## A target minimum direct gap sought across crystals of two elements

This record addresses the following question: which of 13 crystals of two elements has a minimum direct gap of 2.8 eV, within 0.2 eV? The minimum direct gap is calculated for one candidate at a time with PBEsol in SIESTA.

For reference, the volumes per atom of the candidates, taken from earlier calculations, are as follows.

```
candidate,structure,volume per atom (Å³)
Ta3N5,Imm2,11.37
CO2,P6_222,8.14
MgO,CsCl type,9.24
SnF2,P4_12_12,16.92
SnO2,R32,25.78
ZrO2,Pnma,21.06
Si3Ge2,R-3m,21.39
SiGe3,P-4m2,22.44
AlSb,wurtzite,29.60
Na3As,P6_3/mmc,24.85
MgO,Pm-3n,14.76
Si5Sn,C2/m,22.39
GeO2,P6_422,16.37
```

For crystals of two elements, earlier results indicate that volume per atom and minimum direct gap mostly move in opposite directions. Candidates with a larger volume per atom are therefore expected to have a smaller minimum direct gap.

The first candidate is Na3As, with a minimum direct gap of 0.2 eV.

Too low, so the search moves to a smaller volume per atom. MgO (Pm-3n), with 14.76 Å³, gives 2.8 eV.

This value lies within the tolerance, which identifies the crystal sought. The search stops after two runs.